We look for the isotropic strain that brings the volume per atom of RhSi (Pnma) to 13.84 Å³ within 0.10 Å³, using PBEsol in the unnamed plane-wave code. Only -3, 0, +0.68 and +4.43 % are available as settings for the runs.

A first run at 0 % returns 13.49 Å³. We know that a stretched lattice has more volume per atom. With the current value too low, this points to +4.43 %, which yields 15.37 Å³. Through the last two results, a straight line hits the target near +0.82 %. At +0.68 %, the nearest setting we can use, we get 13.77 Å³. That is close enough to the target 13.84 Å³, and the search ends. It takes three runs in total.